We sought to identify which of 12 crystals that contain aluminium has a longitudinal speed of sound of 9.8 km/s, to within 0.1 km/s, by calculating the longitudinal speed of sound of one candidate at a time with PBE in VASP.

Earlier calculations provide the volume per atom of each candidate. These are collected in the following table.

```
candidate,structure,volume per atom (Å³)
Al4Co3Rh,Im-3m,12.1
MnAl,P4/mmm,13.2
AlGaIn2AsP3,Cm,24.1
TaAl,Cmmm,16.8
GaAlP2,P3m1,20.9
AlCo,CsCl type,11.6
Al3Ga3Sb3As2P,P31m,26.1
AlAuSe2,P6_3/mmc,23.7
HfAl,P4/mmm,18.8
ScAlIn2N4,Cm,14.3
Sc2AlN3,P-3m1,10.5
AlIn3Sb3As,R3m,33.0
```

The selection relied on a trend seen in earlier results for crystals that contain aluminium, in which a larger volume per atom usually accompanies a lower longitudinal speed of sound.

1. HfAl was calculated first, with a longitudinal speed of sound of 4.6 km/s.
2. To raise the value, a candidate with a smaller volume per atom was selected. Sc2AlN3, with 10.5 Å³, gave 9.8 km/s.

As the value lies within the tolerance, this is the crystal sought, found after two runs.